# Screening crystals that contain zinc for a specified minimum direct gap

The aim is to find, among 11 crystals that contain zinc, one with a minimum direct gap of 1.63 eV, within 0.07 eV. Candidates are calculated one by one with SCAN in VASP. The crystal structures had been relaxed beforehand with PBEsol.

The table below lists the mean atomic mass already known for each candidate.

```
candidate      structure  mean atomic mass (u)
Zn3Cd3HgSe7          R3m                 91.91
Mg3Zn2O5            R-3m                 28.37
ZnTe         zinc blende                 96.49
ZnGeN2            Pna2_1                 41.51
ZnGaTlO4             R3m                 57.64
MgZn3Te4              Cm                 91.36
Zn7Se2S5           I-4m2                 55.42
Zn5SeS4            I-4m2                 53.41
ZnGa2Te4             I-4                102.18
Mg3Zn4CdO8            Pm                 35.93
MgZnO2              P3m1                 30.42
```

For crystals that contain zinc, previous results link a higher mean atomic mass to a smaller minimum direct gap in most cases, which informs the next choice.

First calculated: Zn3Cd3HgSe7, at 0.51 eV.

Since the value is below the target, a candidate with a lower mean atomic mass follows: Zn5SeS4, at 53.41 u. Result: 2.46 eV.

The result exceeds the target. Next is a crystal with a higher mean atomic mass, MgZn3Te4 (91.36 u), which gives 1.70 eV.

The target value 1.63 eV is met by this crystal, and the search stops.